At which biaxial strain in the (0001) plane does the mean nearest-neighbour distance of Pt2Si3 (P6_3/mmc) come to 2.4658 Å, within 0.0010 Å? Calculations with revPBE in VASP 6.6.1 answer this. Only the settings -2.25, -1.5, -0.75 and 0 % are available for this search.

Starting at 0 %, the calculation gives 2.4845 Å.

The value so far is too high. Since stretching a crystal usually moves its atoms apart, the search moves to −1.5 %, which gives 2.4661 Å.

The search stops at −1.5 %, which gives 2.4661 Å and so meets the target. It needed two runs.